I want the biaxial strain in the (0001) plane at which AlN (wurtzite) has a basal-plane lattice thermal conductivity at 300 K of 323 W/(m K), to within 6 W/(m K). The runs are PET-OMAD-S calculations in UPET 0.3.1. I can only run the calculations at -1.2, 0, +1.2 and +2.4 %.

Starting point: +1.2 %, giving 248 W/(m K).

That is too low, and one run does not tell me which way to move, so I try 0 % next. It gives 288 W/(m K).

Drawing a straight line through the last two results, I expect the target near -1.1 %. I run the closest setting, -1.2 %, and get 327 W/(m K).

This is close enough to 323 W/(m K), and the search ends.